### Dependence of the uniaxial stress of WMoN2 (Imm2) on strain along [010] under uniaxial stress

For WMoN2 (Imm2), the strain along [010] under uniaxial stress is sought that gives a uniaxial stress of -13.777 GPa, with a tolerance of 1.000 GPa. All runs use PBE in VASP. Only the settings -2.4, -1.2, +1.2 and +2.4 % are available for the calculations.

An initial run at +1.2 % returns 6.474 GPa.

At this stage the result is too high, and more stretching needs more tensile stress. Setting -2.4 % is therefore run next. It gives -14.054 GPa. This meets the target of -13.777 GPa within the tolerance, and the search stops here.